This search covers 13 films that contain aluminium. We seek a surface energy of 1.09 J/m² within 0.02 J/m². Each candidate is calculated in turn with EAM in LAMMPS. Earlier calculations provide the following values of mean nearest-neighbour distance.

| candidate | crystal structure | film | mean nearest-neighbour distance (Å) |
|---|---|---|---|
| Al3Cu4(100) | C2/m | 4.2 Å | 2.539 |
| Al3CoNi2(10-10) | P-3m1 | 10.5 Å | 2.428 |
| Al2CuAg(110) | P4mm | 6.0 Å | 2.687 |
| AlCu3(100) | Pmmn | 8.3 Å | 2.470 |
| AlCu(11-20) | R-3m | 8.3 Å | 2.570 |
| TiAl(110) | P4/mmm | 8.0 Å | 2.804 |
| Al3Ni(11-20) | R-3m | 4.2 Å | 2.569 |
| AlNiCu2(11-20) | P3m1 | 4.0 Å | 2.513 |
| Al3Ag(010) | R-3m | 7.2 Å | 2.779 |
| AlCuAg2(11-20) | P3m1 | 8.5 Å | 2.663 |
| Al2CuAg2(001) | C2/m | 9.3 Å | 2.747 |
| Al6Co(100) | C2/m | 12.9 Å | 2.483 |
| AlAg4(10-11) | R-3m | 5.0 Å | 2.748 |

This trend holds for films that contain aluminium in earlier results: a larger mean nearest-neighbour distance mostly means a lower surface energy. It guides the next choice.

For Al3Cu4(100), the first candidate, the surface energy is 1.45 J/m².

This is too high, so a crystal with a larger mean nearest-neighbour distance is next: AlCuAg2(11-20), with 2.663 Å. It gives 1.20 J/m².

A straight line through the last two results puts the target at a mean nearest-neighbour distance of about 2.718 Å. Of the remaining candidates, Al2CuAg2(001) comes nearest, at 2.747 Å. It gives 1.21 J/m².

Against expectation, Al2CuAg2(001) moved the result away from the target. Mean nearest-neighbour distance is only part of the picture. The search continues. Since the value is too high, we try Al3Ag(010). Its mean nearest-neighbour distance of 2.779 Å is larger. The result is 1.08 J/m².

This crystal matches the target of 1.09 J/m². No further candidates are needed.